## Target density: a search through crystals that contain lithium

Goal: among 9 crystals that contain lithium, a crystal with a density of 4.3 g/cm³ (within 0.2 g/cm³). Each candidate was run singly with PBEsol in VASP.

Before the runs, the mean atomic mass of all candidates was available, as follows.

| candidate | structure | mean atomic mass (u) |
|---|---|---|
| Li2ZnCdF6 | R3 | 30.6 |
| LiNi3Cu3Sn | Amm2 | 61.5 |
| BaLi2MgAs2O8 | P-3 | 32.4 |
| CaLiAlAg | F-43m | 45.5 |
| Li7Sn2 | Cmmm | 31.8 |
| NaLiFe2P2 | P4mm | 33.9 |
| Li2HfV | Pmmm | 60.8 |
| LiTl | Fd-3m | 105.7 |
| Li2Sb2SeS3 | P1 | 54.1 |

The next candidate was chosen using earlier results for crystals that contain lithium, in which a higher mean atomic mass mostly came with a higher density.

First candidate: NaLiFe2P2. Its density came out as 3.8 g/cm³. The last result was below the target. Next was CaLiAlAg, chosen for its higher mean atomic mass of 45.5 u, and it gave 3.9 g/cm³. Result too low. Moved to a higher mean atomic mass with Li2Sb2SeS3 (54.1 u): 4.4 g/cm³. That matched the target of 4.3 g/cm³ within the tolerance, and the search among crystals stopped here.